We searched among 12 crystals of three elements for one with an effective electron mass of 0.110 mₑ, within 0.020 mₑ, calculating the effective electron mass with LDA in Quantum ESPRESSO for one candidate at a time. The geometries underlying these results were relaxed with r2SCAN in a preceding step.

Values of the band gap for all candidates are available from earlier calculations and are listed below.

\begin{tabular}{lr}
\hline
candidate & band gap (eV) \\
\hline
CsTlF3 (Fm-3m) & 2.01 \\
Si2SnC3 (P6\_3mc) & 1.05 \\
MgSc2Se4 (spinel) & 0.94 \\
CsTlCl3 (Fm-3m) & 0.88 \\
ScInN2 (R3m) & 1.21 \\
ScIn3N4 (P3m1) & 0.55 \\
Ag2GeS3 (Cmc2\_1) & 0.38 \\
NaAgCl2 (P4/mmm) & 1.03 \\
HfSiO4 (P-3m1) & 3.79 \\
ScAlO3 (cubic perovskite) & 1.42 \\
TaSbO5 (P2/m) & 0.82 \\
CsPbI3 (cubic perovskite) & 1.31 \\
\hline
\end{tabular}

The choice of candidates was guided by earlier results for crystals of three elements, in which a larger band gap mostly goes together with a larger effective electron mass.

For the first candidate, CsPbI3, we obtain an effective electron mass of 0.162 mₑ. This is above the target, so we turned to a crystal with a smaller band gap, namely Si2SnC3 (1.05 eV), which gives 0.656 mₑ. Unexpectedly in light of the rule of thumb, Si2SnC3 brings the value further from the target, implying that more than the band gap is involved. We then continued the search. As the value lies above the target, the search continued with Ag2GeS3, which has a smaller band gap of 0.38 eV and gives 0.104 mₑ. Its value matches the target of 0.110 mₑ within the tolerance, so this is the crystal that was sought.